Among 11 crystals that contain tellurium, one with a band gap of 2.59 eV, within 0.09 eV, is to be found. Candidates are calculated one at a time with HSEsol in VASP. Prior to these calculations, all structures had been relaxed with PBEsol. Each candidate's mean atomic mass is known from the start. The values are as follows.

```
candidate,structure,mean atomic mass (u)
HgTe,P6_3mc,164
Cd2TeSe,R3m,108
Ga2Tl2TeSe2S,Fmm2,108
ZnTe,wurtzite,96
Hg2TeSe,P-4m2,152
ZnHgTeSe,P3m1,118
BeCdTeSe,P3m1,82
ZnCd3Te4,Cm,114
Bi2Te3,C2/c,160
BeTe,zinc blende,68
Cd2HgTe3,P3m1,135
```

Earlier results for crystals that contain tellurium show that those with a higher mean atomic mass mostly have a smaller band gap. This was used to guide the choice. A first calculation, for BeCdTeSe, gives 1.15 eV. Below target, so the next candidate has a lower mean atomic mass: BeTe at 68 u, giving 2.54 eV. The target of 2.59 eV is met by this crystal. The search is complete after two runs.